Value of biaxial strain in the (0001) plane giving a required mean nearest-neighbour distance for Ru2BiAsO6 (R3)

Which biaxial strain in the (0001) plane gives Ru2BiAsO6 (R3) a mean nearest-neighbour distance of 2.0366 Å, within 0.0004 Å? This is determined with PBEsol in VASP 6.6.1. No settings other than -1, -0.5, 0, +0.5 and +1 % are available for runs.

A first run at 0 % yields 2.0349 Å.

The value so far is too low. Since stretching a crystal usually moves its atoms apart, the next run uses +0.5 %, which gives 2.0367 Å.

This is within the tolerance. The search is complete after two runs.